The task is to find, among 11 crystals of three elements, one with a density of 9.88 g/cm³, give or take 0.20 g/cm³. Each candidate is calculated in turn with r2SCAN in the unnamed code. Each candidate comes with a known mean atomic mass:

| candidate | structure | mean atomic mass (u) |
|---|---|---|
| CdSnO3 | R3c | 55.8 |
| Hg2PBr | R-3m | 128.0 |
| CsMgF3 | cubic perovskite | 42.8 |
| YScO3 | Pnma | 36.4 |
| MgZn5O6 | P3m1 | 37.3 |
| AlCu2Ru | F-43m | 63.8 |
| Nb2VNi | Ama2 | 73.9 |
| NbMoAs4 | P2/c | 81.4 |
| In7Au4Sn | P-43m | 142.5 |
| K2NiCl4 | P4/mmm | 39.8 |
| CaCo2Ge2 | I4/mmm | 60.6 |

The choice of candidates draws on a trend seen in crystals of three elements. There, a higher mean atomic mass mostly goes with a higher density. We start with NbMoAs4. The calculation gives 7.67 g/cm³. The result falls short. We turn to a crystal with a higher mean atomic mass: Hg2PBr, at 128.0 u. Its result is 8.74 g/cm³. This is below the target. A candidate with a higher mean atomic mass should help, and In7Au4Sn has one, at 142.5 u. Its result is 9.96 g/cm³. That makes this crystal the answer. It took three runs to find it.